Finding the biaxial strain in the (001) plane that gives Cu (fcc) a chosen mean nearest-neighbour distance

We look for the biaxial strain in the (001) plane at which the mean nearest-neighbour distance of Cu (fcc) reaches 2.5055 Å, within 0.0007 Å, using PBEsol in the unnamed code. Only the settings 0, +0.75, +1.5 and +2.25 % are available for runs.

We start at 0 % and obtain 2.5193 Å.

Since the opening run used a limiting setting and its value was too high, only one side is left to try. Running +1.5 % next gives 2.5099 Å.

Linearly, the last two runs point to about +2.20 %. Running at +2.25 %, the nearest available, yields 2.5053 Å.

The target of 2.5055 Å is thus met within the tolerance after three runs.